There are 9 crystals that contain scandium to choose from, and the one wanted has a band gap of 0.627 eV, to within 0.100 eV. Its band gap is found by calculations with PBE in SIESTA, done for one candidate after another. From previous calculations, the mean nearest-neighbour distance is known for all of the candidates. These values are collected in the table.

| candidate | structure | mean nearest-neighbour distance (Å) |
|---|---|---|
| La4Sc3InO12 | P-1 | 2.1731 |
| ScH2F | P4/mmm | 1.9667 |
| Sc2GaInS6 | P-3m1 | 2.5384 |
| YSc2InN4 | I4/mmm | 2.3288 |
| ScInF6 | P-3m1 | 2.1509 |
| Sc2GeTe2Se2 | Imm2 | 2.7385 |
| Sc3InB | Pm-3m | 2.5418 |
| ScTiN2 | Pmmn | 2.1516 |
| ScGaInN3 | I4mm | 2.1463 |

Earlier results for crystals that contain scandium show that those with a larger mean nearest-neighbour distance mostly have a lower value of the band gap. This was used to guide the choice of candidates. For the first candidate, Sc2GeTe2Se2, the calculated band gap is 0.384 eV. Since the result is below the target, a crystal with a smaller mean nearest-neighbour distance is chosen next. This is Sc3InB, whose mean nearest-neighbour distance is 2.5418 Å, and it gives 0.000 eV. The result for Sc3InB moved away from the target, against the rule of thumb, so the mean nearest-neighbour distance is not all that counts. The search goes on from here. Since the result is below the target, a crystal with a smaller mean nearest-neighbour distance is chosen next. This is Sc2GaInS6, whose mean nearest-neighbour distance is 2.5384 Å, and it gives 0.407 eV. The result lies below the target, so YSc2InN4 is tried next, as its mean nearest-neighbour distance is smaller (2.3288 Å). It gives 0.666 eV. With this value inside the tolerance, this crystal is the one that was looked for.